Which of 10 films with (110) faces reaches a minimum direct gap of 1.59 eV, within 0.03 eV? To answer this, the minimum direct gap is computed with PBEsol in the unnamed plane-wave code for one candidate at a time.

For each candidate, the mean nearest-neighbour distance is known from previous calculations. The values are as follows.

| candidate | crystal structure | film | mean nearest-neighbour distance (Å) |
|---|---|---|---|
| CuI(110) | zinc blende | 10.5 Å | 2.5240 |
| InP(110) | zinc blende | 16.6 Å | 2.5301 |
| SrGeF6(110) | Fm-3m | 14.9 Å | 1.8757 |
| ScN(110) | zinc blende | 5.1 Å | 2.0256 |
| GaN(110) | zinc blende | 11.1 Å | 1.9121 |
| Pb5Te4Se(110) | I4/mmm | 6.4 Å | 2.9662 |
| MgHgTe2(110) | I-42d | 11.4 Å | 2.7609 |
| Ga3Sb2As(110) | Cmc2_1 | 4.1 Å | 2.4738 |
| AlAs(110) | zinc blende | 10.0 Å | 2.4396 |
| InAs(110) | zinc blende | 8.6 Å | 2.6183 |

For films with (110) faces, a larger mean nearest-neighbour distance has mostly been found together with a smaller minimum direct gap in earlier results. The search uses this to decide which candidate to calculate next. Beginning with AlAs(110), the workflow obtains a minimum direct gap of 1.23 eV. Since the result lies below the target, a crystal with a smaller mean nearest-neighbour distance is taken next: ScN(110), at 2.0256 Å, which gives 1.54 eV. Following a straight line through the previous two results, the target should lie at a mean nearest-neighbour distance near 1.9588 Å. Of the crystals not yet calculated, GaN(110) (1.9121 Å) is closest, giving 1.59 eV. Since the result lies within the tolerance around the target of 1.59 eV, this crystal is the one sought, and the search is complete.